Among 11 crystals that contain carbon, one with a mean nearest-neighbour distance of 2.271 Å, within 0.010 Å, is sought. Candidates are calculated one at a time with rev-vdW-DF2 in CP2K. The mean atomic mass of each candidate is already known and is listed below.

```
candidate	structure	mean atomic mass (u)
Hf2CN	R-3m	95.75
Hf4Ta2NbC7	C2/m	89.49
Si3GeC4	P3m1	25.62
TaSi4Ge2C3	R3m	47.46
Nb2V2WC5	R-3m	53.16
HgSnB2C	Pmn2_1	70.59
TaVC2	R-3m	63.98
NbC	zinc blende	52.46
HfTaNbC3	P3m1	81.40
Si6Ge3Sn2C	Cm	52.99
Ge3PbC4	P3m1	59.14
```

In crystals that contain carbon, as earlier results show, the mean nearest-neighbour distance mostly rises with the mean atomic mass, being larger where the mean atomic mass is higher, and the choice follows this. Starting with Si3GeC4, the result is 1.838 Å. The result is too low, which points to a higher mean atomic mass. The next candidate is therefore Hf4Ta2NbC7, with a mean atomic mass of 89.49 u, and it gives 2.256 Å. A straight line through the last two results puts the target at a mean atomic mass of about 91.78 u. Of the crystals left, Hf2CN comes nearest, at 95.75 u, and gives 2.273 Å. This crystal is therefore the one sought, found after three runs.